The target is a basal-plane lattice thermal conductivity at 300 K of 42 W/(m K) for SiO2 (rutile), with a tolerance of 1 W/(m K). The setting varied is biaxial strain in the (001) plane, and each point is calculated with PET-MAD-S 1.6 in UPET. Only -0.8, 0, +0.8 and +1.6 % can be used as settings for the runs.

The first run, at 0 %, gives 59 W/(m K). The result is above the target. A run at +0.8 % shows which way to move, giving 50 W/(m K). A straight line through the two latest results crosses the target at roughly +1.51 %. With +1.6 % as the nearest available setting, the run gives 42 W/(m K). This meets the target within the tolerance, which ends the search.